# Pressure as a means to set the Grüneisen parameter of InP (zinc blende)

The question is at which pressure the Grüneisen parameter of InP (zinc blende) reaches 0.173, within 0.020. Calculations with LDA in VASP answer it. Runs are available only at 0, 2, 4 and 6 GPa.

The search starts at 0 GPa. This gives 0.577.

Too high a result at the end of the range leaves only one direction open. The first run gave such a result. The next run therefore uses 2 GPa. It yields 0.451.

By a linear estimate from the last two runs, the target lies at about 6.4 GPa. The next run is at 6 GPa, the closest setting. It gives 0.173.

This is within the tolerance. The search ends here.

The table that follows summarises the runs. Their order is the order of calculation.

| pressure (GPa) | Grüneisen parameter at 300 K |
|---|---|
| 0 | 0.577 |
| 2 | 0.451 |
| 6 | 0.173 |